**Effect of biaxial strain in the (001) plane on the in-plane stress of PdRuGe2 (P2_1)**

The search determines the biaxial strain in the (001) plane at which the in-plane stress of PdRuGe2 (P2_1) reaches −4.0 GPa to within 0.4 GPa, using PBE calculations in VASP 6.6.1. The runs are restricted to -2.4, -1.2, +1.2 and +2.4 %.

At +2.4 % the result is 2.8 GPa. The value so far is too high. Since more stretching needs more tensile stress, the next run uses +1.2 %, which gives 1.7 GPa. Continuing in the same direction to −1.2 % gives −1.9 GPa. A linear estimate places the target at about −2.6 %. The run at the nearest setting, −2.4 %, yields −4.2 GPa. The target of −4.0 GPa is thus met within the tolerance.